## LiAgS (Cmcm): matching a target minimum direct gap by varying the biaxial strain in the (010) plane

We searched for the biaxial strain in the (010) plane that gave LiAgS (Cmcm) a minimum direct gap of 2.318 eV, within 0.040 eV. The calculations used HSE06@PBE in GPAW. The crystal structures had been relaxed with LDA before these calculations. The answer had to come from runs at -2, -1, 0, +1 and +2 %. Those were the only settings allowed.

A first run at 0 % came out at 2.736 eV. That was too high. One run did not show which way to go, so we tried +1 %. It gave 2.923 eV.

A straight line through the last two runs reached the target at about -2.2 %. The nearest available setting was -2 %. It gave 2.338 eV. This was within the tolerance. The search stopped.